# Searching among crystals of space group I4mm that contain nitrogen for a chosen density

The question is which of 9 crystals of space group I4mm that contain nitrogen has a density within 0.20 g/cm³ of 9.35 g/cm³. Calculations with MACE-MPA-0 in MACE 0.3.16 are made for one candidate after another.

The mean atomic mass of each candidate is already known and listed below.

```
candidate   mean atomic mass (u)
Zr2V3C2N3                   40.1
ZrAlMoN3                    42.7
Hf2VCN2                     74.7
HfTa2Nb2N5                  79.6
HfNbCrN3                    60.9
YScGaN3                     40.9
YSc3Al3N7                   28.8
ZrTi3NbN5                   39.8
HfCrMoN3                    61.4
```

Within crystals of space group I4mm that contain nitrogen, earlier results show a trend. Those whose mean atomic mass is higher mostly have a density that is higher. This trend guides which candidate is taken next.

The search starts with Zr2V3C2N3, which gives 6.26 g/cm³. A result that is too low calls for a higher mean atomic mass. The candidate HfNbCrN3 has 60.9 u. It yields 9.42 g/cm³. This crystal is therefore the one that was sought.